**A search among germanium-doped crystals for a prescribed change in volume per atom**

Objective: one of 13 germanium-doped crystals with a change in volume per atom of -1.1 %, to within 0.2 %. Method: r2SCAN in the unnamed code, one candidate per run. From earlier calculations, the candidates have the following distances to the site's neighbours:

```
candidate	crystal structure	defect	mean distance to neighbours (Å)
AlGaInSb3	Cm	Ge-doped, cell of 36 atoms	2.546
B	R-3m	Ge-doped, cell of 48 atoms	2.008
KInP2S7	C2	Ge-doped, cell of 33 atoms	2.222
Ga2AsP	Cm	Ge-doped, +2% biaxial strain in the (010) plane, cell of 32 atoms	2.481
Ir	fcc	Ge-doped, cell of 27 atoms	2.711
ThBi	Imma	Ge-doped, cell of 32 atoms	3.426
Pd	fcc	Ge-doped, cell of 27 atoms	2.735
ZnSiP2	I-42d	Ge-doped, cell of 32 atoms	2.322
MoN	P6_3/mmc	Ge-doped, cell of 32 atoms	2.342
Cu3AsS4	I-42m	Ge-doped, cell of 32 atoms	2.249
Ga7InP8	I-4m2	Ge-doped, cell of 32 atoms	2.432
AlN	wurtzite	Ge-doped, cell of 48 atoms	2.269
TaNb3Al12	P2/m	Ge-doped, cell of 32 atoms	2.823
```

The selection is guided by earlier results for germanium-doped crystals: in these, the change in volume per atom mostly falls as the distance to the site's neighbours rises.

For Ge-doped AlN, the first candidate, the calculated change in volume per atom is 3.8 %.

Since the result is too high, the next candidate has a larger distance to the site's neighbours. Ge-doped ThBi, with 3.426 Å, gives -1.1 %.

This crystal is therefore identified as the one sought, and no further candidates are examined.